# Electron affinity among films with (110) faces

We search 10 films with (110) faces for an electron affinity of 3.38 eV, within 0.10 eV, calculating one candidate at a time with PBEsol in VASP. The band gap of each candidate, known from earlier calculations, is listed below.

| candidate | crystal structure | film | band gap (eV) |
|---|---|---|---|
| InSb(110) | – | 9 Å, Sb at the surface | 0.7 |
| InAlN2(110) | I-42d | 5.0 Å | 0.7 |
| RbI(110) | CsCl type | 12.3 Å | 3.2 |
| AlInP2(110) | I-42d | 6.0 Å | 0.7 |
| SiGeSn(110) | C2/m | 7.9 Å, H-capped | 1.6 |
| ZnTe(110) | zinc blende | 8.6 Å | 1.9 |
| SrTe(110) | rock salt | 4.7 Å | 2.3 |
| SiN2(110) | Pa-3 | 7.9 Å | 0.3 |
| CdTe(110) | zinc blende | 13.9 Å | 1.2 |
| SiGe(110) | zinc blende | 17.7 Å, H-capped | 0.7 |

For films with (110) faces, earlier results indicate that the electron affinity is mostly smaller where the band gap is larger. The choice of candidates follows this.

1. For the first candidate, SiN2(110), the electron affinity comes out as 5.07 eV.
2. This is too high, so a crystal with a larger band gap is next: ZnTe(110), with a band gap of 1.9 eV. It gives 3.32 eV.

This result lies within the tolerance, so this crystal is the one looked for.